### Searching among crystals that contain manganese for a prescribed shear modulus

Among 10 crystals that contain manganese, a crystal with a shear modulus of 55 GPa within 2 GPa is sought. The candidates are calculated one after another with MACE-MPA-0 in MACE 0.3.16.

The volume per atom of each candidate, known from earlier calculations, is listed in the following table.

```json
[
  {"candidate": "MnS", "structure": "R-3m", "volume per atom (Å³)": 16.750},
  {"candidate": "Mn3Co2NiSi6", "structure": "Cmmm", "volume per atom (Å³)": 13.219},
  {"candidate": "MnFeC2O6", "structure": "R-3", "volume per atom (Å³)": 10.621},
  {"candidate": "MnCrO4", "structure": "P2_1/m", "volume per atom (Å³)": 10.621},
  {"candidate": "ScMnAu4", "structure": "C2/m", "volume per atom (Å³)": 18.069},
  {"candidate": "MnGaFePt", "structure": "F-43m", "volume per atom (Å³)": 13.777},
  {"candidate": "Mn2Ni6Pd3Pt", "structure": "Pmm2", "volume per atom (Å³)": 12.981},
  {"candidate": "MnCoCuPb", "structure": "F-43m", "volume per atom (Å³)": 15.153},
  {"candidate": "MnCuHg2", "structure": "P4/mmm", "volume per atom (Å³)": 17.660},
  {"candidate": "VMnB4", "structure": "Pmmm", "volume per atom (Å³)": 7.596}
]
```

Earlier results indicate that, within crystals that contain manganese, the shear modulus mostly falls as the volume per atom rises: those with a larger volume per atom have a lower shear modulus. The search was directed on this basis.

The search is begun with Mn2Ni6Pd3Pt, giving 77 GPa. This result is too high, so a crystal with a larger volume per atom is taken next: MnGaFePt, with a volume per atom of 13.777 Å³. It gives 55 GPa. This crystal is therefore the one that was sought, and the search was concluded after two runs.